This search varies the biaxial strain in the (010) plane for TaNbP2 (C2) until its strain normal to the plane comes within 0.09 % of -0.46 %. Each run uses PBE in VASP. Runs are possible only at -1, -0.5, +0.5 and +1 %.

The first run, at -1 %, gives 0.94 %.

The value so far is too high. Since a crystal that is stretched in a plane usually gets thinner across it, the next run uses +0.5 %. It gives -0.45 %.

The value falls within the tolerance. No further run is needed.